At which strain along [100] under uniaxial stress does the transverse strain of Ba2HfTiO6 (P4/mmm) reach -0.23 %, within 0.02 %? We answer this with PBEsol calculations in VASP 6.6.1. Only a fixed set of settings can be used. These are -1, -0.5, +0.5 and +1 %.

The first setting is +0.5 %. It gives -0.11 %. So far the result is too high. Because a crystal that is stretched in one direction usually shrinks across it, the next setting is +1 %. It gives -0.22 %. This is close enough to -0.23 %. The search ends after two runs.